The work function of ZrVSe4 (single layer) is to be brought to 5.60 eV, within 0.01 eV, by choice of the biaxial strain in its plane. Runs at several settings are calculated with PBEsol in Quantum ESPRESSO. All structures had been relaxed beforehand, with PBE. Runs can be performed at the following settings only: 0, +1.2, +2.4 and +3.6 %.

The search is started at 0 %, where 5.47 eV results. Too low a value was returned by the first run, made at an extreme setting. This left settings on a single side, of which +1.2 % was taken next. It gave 5.53 eV. Linear estimation from the last two runs points to about +2.6 %, so +2.4 % is used as the nearest setting. This yields 5.60 eV. Since the tolerance is satisfied, the search stops at this point, after three runs.